**Search over biaxial strain in the (0001) plane for a chosen volume per atom of Ge2TeS (R3m)**

I want to know at which biaxial strain in the (0001) plane the volume per atom of Ge2TeS (R3m) reaches 24.00 Å³, within 0.02 Å³. I answer this with rev-vdW-DF2 calculations in VASP. The available runs cover -0.75, 0, +0.75 and +1.5 % and nothing in between.

Starting at -0.75 %, I obtain 23.70 Å³. With the value too low, I used what is known from physics: stretching a crystal usually gives it more volume. That pointed me to 0 %, and the run gave 23.84 Å³. The linear estimate from the last two points is +0.86 %. I take +0.75 % as the nearest available setting. It gives 23.99 Å³. That is within the tolerance, so I ended the search here after three runs.